Using CP2K 2026.2 with LDA, the transverse speed of sound is calculated for one candidate at a time, to find which of 11 crystals of space group P3m1 has a value of 4.253 km/s, within 0.090 km/s. From previous calculations, the mean nearest-neighbour distance is known for all of the candidates. These values are collected in the table.

| candidate | mean nearest-neighbour distance (Å) |
|---|---|
| AlGa2As2P | 2.390 |
| AlIn2Sb2As | 2.615 |
| Ge2SnTe2Se | 2.830 |
| Al2InBiAs2 | 2.544 |
| AlIn2Sb3 | 2.715 |
| Si5C | 2.105 |
| GaIn2SbP2 | 2.480 |
| AlGa2Sb3 | 2.626 |
| Cd2HgTe3 | 2.794 |
| Ge2SnSe3 | 2.710 |
| Al3CoCu | 2.386 |

Among crystals of space group P3m1, the transverse speed of sound has mostly been found to decrease as the mean nearest-neighbour distance becomes larger in earlier results, so this helped decide which candidate to try next.

The search starts with AlIn2Sb3, which gives 2.173 km/s.

This is too low, so the next candidate has a smaller mean nearest-neighbour distance: Al3CoCu, with 2.386 Å. It gives 4.288 km/s.

This result is close enough to the target of 4.253 km/s, so the search ends with this crystal after two runs.